For VRuO4 (P2_1/c), the strain normal to the plane depends on the biaxial strain in the (001) plane. Runs with PBEsol in SIESTA find the biaxial strain in the (001) plane that gives −1.79 %, within 0.20 %. Runs are possible only at -2, -1, +1 and +2 %.

The first run, at −2 %, gives 1.96 %.

Result so far: too high. From physics, a crystal that is stretched in a plane usually gets thinner across it. The search therefore continues with −1 %, which gives 0.95 %.

A straight line through the last two runs reaches the target at about +1.7 %. The nearest available setting is +2 %. It gives −1.77 %.

This lies within the tolerance. The search is complete after three runs.